Question: at which biaxial strain in the (001) plane does the density of SrCaTi2O6 (Pmm2) reach 4.26 g/cm³, within 0.01 g/cm³? Calculations with PET-OMat-S in UPET are used to find out. Calculations are limited to -1.5, -1, -0.5 and 0 %.

At 0 % the result is 4.30 g/cm³.

Too high on the first run, which already used an extreme setting. The remaining choices all lie on one side. Trying −0.5 %: 4.29 g/cm³.

Not yet at the target, though the trend is right. At −1.5 % the result is 4.21 g/cm³.

Straight-line estimate: −0.88 %. The run at −1 %, nearest to it, yields 4.26 g/cm³.

Close enough to 4.26 g/cm³. Stopped after four runs.